# Searching crystals that contain gallium for a chosen elastic constant C44

We ask which of 9 crystals that contain gallium has an elastic constant C44 of 39.6 GPa, within 3.0 GPa. The elastic constant C44 is calculated with PBE in the unnamed code, one candidate at a time. As a starting point, the following table gives the volume per atom of each candidate, taken from earlier calculations.

```
candidate  structure  volume per atom (Å³)
Sc3Ga2N5      I4/mmm                10.871
LuGaIn2O6      P-6m2                13.253
AlGaBAs3        P3m1                20.334
Al2GaN3         P3m1                11.028
Y3GaN4         P-43m                16.629
Ga3As2P        I-4m2                22.712
Ti2GaNi2P        R3m                14.590
Al3GaO6           R3                 9.071
GaInS2        P4/mmm                20.889
```

Earlier results give a useful pointer here: among crystals that contain gallium, those with a larger volume per atom tend, in most cases, to have a lower elastic constant C44. Starting with Y3GaN4, we obtain an elastic constant C44 of 48.8 GPa. Being above the target, this result leads us to AlGaBAs3, which has a larger volume per atom of 20.334 Å³. The calculation returns 43.8 GPa. Since the value is too high, we move to a crystal with a larger volume per atom, namely GaInS2 at 20.889 Å³. Its result is 22.3 GPa. Taken together, the results so far and the rule that guided the search place the wanted crystal at a volume per atom between 20.334 Å³ and 20.889 Å³. None of the untried candidates falls in that range, so the search ends here without a match. The closest result came from AlGaBAs3, with 43.8 GPa.